Task: among 10 crystals that contain hafnium, find one with a band gap of 4.79 eV, within 0.20 eV. The band gap is calculated one candidate at a time with r2SCAN in VASP. These calculations used structures already relaxed with PBEsol.

Each candidate comes with a known mean atomic mass, as follows:

| candidate | structure | mean atomic mass (u) |
|---|---|---|
| ZrHfTiN3 | P-3m1 | 59.9 |
| ZrHfS4 | P4/mmm | 66.3 |
| HfVRe | Imma | 138.5 |
| ZrHfSe4 | Pc | 97.6 |
| LaScHf2O7 | C2/c | 59.3 |
| ZrHfCN | P3m1 | 73.9 |
| Zr3HfSe8 | P-43m | 90.3 |
| Hf2GeO6 | C222 | 58.4 |
| Hf3GeO8 | Immm | 61.3 |
| Hf3CoRu2B3 | Amm2 | 92.1 |

In earlier results on crystals that contain hafnium, mean atomic masses and band gaps mostly move in opposite directions: a higher mean atomic mass, a smaller band gap. That guides the choice. The first candidate is Zr3HfSe8. Its band gap comes out as 0.84 eV. Below target, so Hf2GeO6 is chosen for its lower mean atomic mass of 58.4 u. It yields 4.86 eV. Done in two runs: this crystal is the one that was looked for.